Which of 15 crystals that contain platinum has a mean nearest-neighbour distance of 2.55 Å, within 0.02 Å? The mean nearest-neighbour distance is calculated with LDA in SIESTA 5.4.2, one candidate at a time.

Each candidate comes with its mean atomic mass, which is already known:

\begin{tabular}{lrr}
\hline
candidate & structure & mean atomic mass (u) \\
\hline
VPdPt & Pmmn & 117.5 \\
PtRh3 & Cu3Au type & 126.0 \\
Pt2P & antifluorite & 140.4 \\
Ga2Pt & antifluorite & 111.5 \\
HfPtSe3S & Pm & 107.1 \\
PtSnSb & Pmn2\_1 & 145.2 \\
VPt & Pmma & 123.0 \\
TiPtSi & Pnma & 90.3 \\
AgPt3 & Cu3Au type & 173.3 \\
CoPt & CsCl type & 127.0 \\
PdPtSi2 & P2\_1/m & 89.4 \\
ZnCd3Pt3Sn & Pmm2 & 138.3 \\
Ni2Pt6Si3Ge & Pm & 120.4 \\
NiPtSi2 & Pmn2\_1 & 77.5 \\
Ti2Al9NiPt3 & R3 & 65.5 \\
\hline
\end{tabular}

Earlier results for crystals that contain platinum show that those with a higher mean atomic mass mostly have a larger mean nearest-neighbour distance. This guides the choice of the next candidate. The calculation for VPt, the first candidate, gives 2.63 Å. The result is too high. With a lower mean atomic mass of 107.1 u, HfPtSe3S is next and gives 2.49 Å. A straight line through the last two results puts the target at a mean atomic mass of about 113.9 u. Of the remaining candidates, Ga2Pt comes nearest, at 111.5 u, and gives 2.55 Å. That meets the tolerance. The search ends here after three runs.